**Pressure needed for a chosen volume per atom in AlInAsP (Pmm2)**

This search uses PBE+D3(BJ) in Quantum ESPRESSO 7.5 to find out at which pressure the volume per atom of AlInAsP (Pmm2) comes to 23.509 Å³, within 0.020 Å³. The available settings are limited to 0, 0.5, 1 and 1.5 GPa.

The first run, at 0 GPa, gives 24.011 Å³.
The current value is too high. It is known that pressure lowers the volume per atom, so 1 GPa is the sensible next setting. It gives 23.678 Å³.
Drawing a straight line through the last two results puts the target near 1.51 GPa. We run the nearest available setting, 1.5 GPa, and get 23.521 Å³.
Close enough to 23.509 Å³, so no further runs are needed.